Among 11 crystals that contain gallium, we look for one with a formation energy of -3.182 eV/atom within 0.090 eV/atom, calculating candidates one at a time with SevenNet-0 in SevenNet 0.13.0.

The table gives the known mean atomic mass of each candidate.

| candidate | structure | mean atomic mass (u) |
|---|---|---|
| Ga2O3 | C2/m | 37.49 |
| GaAgSeS | I2_12_12_1 | 72.16 |
| Ga3InSb2As2 | Cm | 89.67 |
| GaIn2BAs4 | Pm | 76.23 |
| Al2Ga3Sb5 | R3m | 87.19 |
| Ga2Ni2N | P4/mmm | 54.17 |
| MgAlGa3CdO8 | R3m | 35.78 |
| Mg2GaCuS4 | I-42m | 38.76 |
| Sc3GaO6 | R3 | 30.06 |
| Ga3Ag | P6_3/mmc | 79.26 |
| AlGa3InN5 | Imm2 | 42.10 |

For crystals that contain gallium, earlier results indicate that the formation energy is mostly higher where the mean atomic mass is higher. This guides the choice.

First, MgAlGa3CdO8 is calculated, giving -2.107 eV/atom. The value exceeds the target, so Sc3GaO6, with a lower mean atomic mass of 30.06 u, comes next and gives -3.124 eV/atom. The search therefore ends here, with this crystal as the one sought.